Here 15 crystals of space group P-3m1 are searched for an elastic constant C11 of 224.8 GPa, within 20.0 GPa. SevenNet-l3i5 runs in SevenNet take them one after another.

Earlier calculations give the volume per atom of each candidate:

```
candidate    volume per atom (Å³)
HfW2C3                       11.1
CoAuAs2                      17.1
SrSn2Sb2                     34.0
TiAl4C4                      11.3
Sc2AlN3                      10.5
Ag3Bi2SbSe6                  25.0
Al2PbC2                      14.8
MnNiBi2                      21.6
HfNbC2                       12.6
TiNb2N3                      10.6
Hf3Zn2Au                     18.9
LiAuB2C2                     10.0
Zr5TiN6                      11.8
Ag3Bi2SbS6                   22.3
ZnCu2PbO4                    14.7
```

For crystals of space group P-3m1, a larger volume per atom has mostly come with a lower elastic constant C11 in earlier results, and the choice uses this.

A first run on SrSn2Sb2 returns an elastic constant C11 of 33.5 GPa.

The last result is below the target, so the search moves to a smaller volume per atom. Ag3Bi2SbSe6, with 25.0 Å³, gives 82.9 GPa.

Below target, so CoAuAs2 is chosen for its smaller volume per atom of 17.1 Å³. It yields 136.2 GPa.

Too low. A crystal with a smaller volume per atom comes next: HfNbC2, at 12.6 Å³. It gives 456.8 GPa.

The last two points suggest, on a straight line, a volume per atom of about 15.9 Å³. With 14.8 Å³, Al2PbC2 is the closest remaining choice, giving 230.9 GPa.

The search ends here, after five runs. This crystal is the one sought.